Target mean nearest-neighbour distance of Sn2AsI (R-3m): search over pressure

At which pressure does the mean nearest-neighbour distance of Sn2AsI (R-3m) reach 2.956 Å, within 0.005 Å? Calculations with vdW-DF-cx in VASP answer this. Calculations can be run at 0, 1.5, 3 and 6 GPa only.

At 1.5 GPa the result is 2.980 Å. The current value is too high. It is known that pressure usually brings the atoms closer together. The next setting is therefore 6 GPa, giving 2.909 Å. A straight line through the last two runs reaches the target at about 3.0 GPa. The nearest available setting, 3 GPa, gives 2.953 Å. The result is within the tolerance, and the search stops.

The following table collects the runs in the sequence in which they were performed.

```
pressure (GPa)	mean nearest-neighbour distance (Å)
1.5	2.980
6	2.909
3	2.953
```